Calculations with PBEsol in the unnamed code are used to identify which of 11 point defects in crystals that contain carbon has a substitution energy of 0.847 eV, within 0.060 eV. The candidates are treated one at a time. Earlier calculations provide the change in volume per atom for each candidate, as given in the following table.

| candidate | crystal structure | defect | change in volume (%) |
|---|---|---|---|
| HfTa4C5 | C2/m | B-doped, cell of 30 atoms | 0.54 |
| Y2CS | R-3m | Si-doped, cell of 28 atoms | 3.09 |
| Zr2TaSiC4 | P3m1 | P-doped, cell of 32 atoms | -0.24 |
| Y3SnC | Pm-3m | In-doped, cell of 40 atoms | 0.19 |
| NiCN2 | Cmcm | As-doped, cell of 32 atoms | 5.16 |
| YC2 | I4/mmm | Lu-doped, cell of 24 atoms | -1.05 |
| Nb5C2N3 | P-6m2 | B-doped, cell of 40 atoms | 0.56 |
| TiTaC2 | R-3m | P-doped, cell of 28 atoms | 3.28 |
| Ge7SnC4 | Cm | P-doped, cell of 36 atoms | -0.44 |
| NbSi5C6 | P3m1 | P-doped, cell of 48 atoms | 2.35 |
| Ti7WC4 | R3m | Cl-doped, cell of 24 atoms | 2.19 |

Within point defects in crystals that contain carbon, earlier results show a higher substitution energy mostly accompanying a larger change in volume per atom, which guides the selection.

Starting with Lu-doped YC2, the calculation gives a substitution energy of 0.184 eV.

This is too low, so a crystal with a larger change in volume per atom is taken next: B-doped Nb5C2N3, whose change in volume per atom is 0.56 %. It gives 1.363 eV.

A straight line through the last two results puts the target at a change in volume per atom of about -0.14 %. Of those left, P-doped Zr2TaSiC4 comes nearest (-0.24 %), and it gives 1.268 eV.

This is too high, so a crystal with a smaller change in volume per atom is taken next: P-doped Ge7SnC4, whose change in volume per atom is -0.44 %. It gives 0.828 eV.

The result matches the target of 0.847 eV, so this is the crystal that was looked for.